For RbBe2BO3F2 (R32), which strain along [0001] under uniaxial stress gives an effective hole mass of 2.59 mₑ, within 0.01 mₑ? I find out by running PBEsol calculations in VASP. Runs are available at -3, -2, -1 and 0 % and at no other setting.

The first calculation is at 0 %. It gives 2.51 mₑ. Too low on the first run, at a setting that cannot be pushed further: so the remaining candidates all lie on one side. The next run uses -1 % and gives 2.55 mₑ. I fit a straight line to the last two runs and read off about -2.0 %. The run at -2 %, the nearest available setting, gives 2.59 mₑ. This is within the tolerance of the target, so I stop here after three runs.